Using r2SCAN in VASP 6.6.1, I look for the biaxial strain in the (001) plane at which the in-plane stress of Ta2NbSi6 (C222) equals -8.885 GPa, within 0.900 GPa. I can only run the calculations at -2, -1, +1 and +2 %, so the answer must be picked from these settings.

At +1 %, the first result is 4.034 GPa. With the value too high, I look at what we know: more stretching needs more tensile stress. This points me to -2 %, and that run gives -9.497 GPa. This meets the target of -8.885 GPa within the tolerance, and the search stops. By interpolation between runs, the setting for exactly -8.885 GPa is about -1.86 %.